### Matching a required band gap within crystals that contain arsenic

The aim is to find which of 13 crystals that contain arsenic has a band gap of 1.84 eV, to within 0.05 eV. The band gap is calculated for one candidate at a time with LAK in VASP 6.6.1. The geometries come from an earlier relaxation with HSE06.

For each candidate, the mean atomic mass is known in advance:

| candidate | structure | mean atomic mass (u) |
|---|---|---|
| Cd4SiGe3As4P4 | P1 | 69.9 |
| MgGeSbAs | I2_12_12_1 | 73.4 |
| ZnGeAs2 | I-42d | 72.0 |
| ZnAlAsSe | R3m | 61.6 |
| Al4HgAs4Se | R3m | 68.7 |
| Cd4Si3GeAs4P4 | P1 | 64.4 |
| CdSiAsP | Cc | 61.6 |
| MgGeAs2 | I-42d | 61.7 |
| Al4GaAsP4 | Cm | 37.6 |
| AlCdAsSe | R3m | 73.3 |
| Al2BAs3 | Imm2 | 48.3 |
| CdGeAsP | Cc | 72.7 |
| ZnAl4As4Se | R3m | 55.2 |

For crystals that contain arsenic, previous results suggest that the band gap is mostly smaller when the mean atomic mass is higher, and the candidates are chosen with this in mind.

The first candidate is ZnAl4As4Se, with a band gap of 2.16 eV.

The value is above the target. The next candidate has a higher mean atomic mass: ZnAlAsSe, at 61.6 u, which gives 2.46 eV.

The result for ZnAlAsSe moved away from the target, against the rule of thumb, so the mean atomic mass is not all that counts. As the result is too high, the search moves to a higher mean atomic mass, choosing MgGeSbAs (73.4 u). This gives 0.99 eV.

A straight line through the last two results puts the target at a mean atomic mass of about 66.6 u. Of the candidates left, Al4HgAs4Se comes nearest (68.7 u), and it gives 1.86 eV.

The search is complete after four runs, as this is the crystal sought.